### Which biaxial strain in the (10-10) plane brings the volume per atom of Pd4Se3S5 (R3) to a set value?

The task is to find the biaxial strain in the (10-10) plane at which Pd4Se3S5 (R3) has a volume per atom of 17.917 Å³, within 0.020 Å³. Calculations with PBEsol in GPAW provide the answer. For this task, you pick your runs from 0, +1, +2 and +3 % and from nothing else.

At 0 %, the first calculation yields 17.786 Å³.

The current value is too low. From physics we know that stretching a crystal usually gives it more volume, so +2 % is the sensible next choice. It yields 18.051 Å³.

A straight line through the two latest points meets the target at roughly +1.0 %. At +1 %, the nearest setting, the result is 17.908 Å³.

This lies within the tolerance, so the search stops.